# Screening crystals of two elements for a chosen volume per atom

Our goal is to find, among 9 crystals of two elements, a crystal with a volume per atom of 8.436 Å³, to within 0.200 Å³. The volume per atom is calculated with SevenNet-l3i5 in SevenNet, one candidate at a time. The mean atomic mass is known for each crystal on the list:

```
candidate  structure  mean atomic mass (u)
TiCo       CsCl type                  53.4
FeP             Pnma                  43.4
MnMo            R-3m                  75.4
PtSi4           Ccce                  61.5
AlCu         WC type                  45.3
ScB2          P6/mmm                  22.2
CO2           P6_222                  14.7
Ni4Ru5        I4/mmm                  82.2
Re3B            Cmcm                 142.4
```

Among crystals of two elements, earlier results show that a higher mean atomic mass mostly comes with a larger volume per atom. This guides which candidate we try next.

1. Our first choice is AlCu, and we get 13.476 Å³.
2. The result exceeds the target. The next choice, CO2, has a lower mean atomic mass of 14.7 u and gives 8.373 Å³.

So this crystal is the one we wanted, and we are done.